The goal is to find the biaxial strain in the (0001) plane at which the effective electron mass for Zr3Si3N8 (R3) comes to 1.182 mₑ, within 0.010 mₑ. I ran PBEsol calculations in GPAW at several settings. For reference, the setup only allows runs at -2.4, -1.2, 0, +1.2 and +2.4 %.

The first run, at 0 %, gives 1.060 mₑ. The value is below the target, but a single run doesn't show the direction. A second run at +1.2 % gives 0.980 mₑ. Wrong direction. Going to the other side, at -2.4 %, gives 1.187 mₑ. That sits within the tolerance of the target, so no further runs are needed. Total: three runs. For exactly 1.182 mₑ, interpolation between runs gives a setting of about -2.31 %.